The search determines the biaxial strain in the (100) plane at which the density of ZnCdSi2As4 (I-4) reaches 4.838 g/cm³ to within 0.007 g/cm³, using PBEsol calculations in the unnamed plane-wave code. The computed data cover only the settings -1, 0, +1 and +2 %.

The first run, at 0 %, gives 4.932 g/cm³.

The result is too high, and because stretching a crystal usually lowers its density, the correction points toward +1 %. The run there gives 4.884 g/cm³.

A linear estimate places the target at about +2.0 %. The run at the nearest setting, +2 %, yields 4.838 g/cm³.

The target of 4.838 g/cm³ is thus met within the tolerance.